Tuning the volume per atom of Ba2ZrSnO6 (P4/mmm) by biaxial strain in the (001) plane

The aim is to find the biaxial strain in the (001) plane that brings the volume per atom of Ba2ZrSnO6 (P4/mmm) to 14.192 Å³, to within 0.040 Å³. Each run is a calculation with rigid-ion Morse in LAMMPS. Calculations are available only at -1.2, 0, +1.2 and +2.4 %.

At 0 %, the first calculation gives 14.428 Å³. So far the value is too high. It is known that stretching a crystal usually gives it more volume, and this points to -1.2 % as the next setting. The calculation there gives 14.185 Å³. This meets the target of 14.192 Å³ within the tolerance, which ends the search.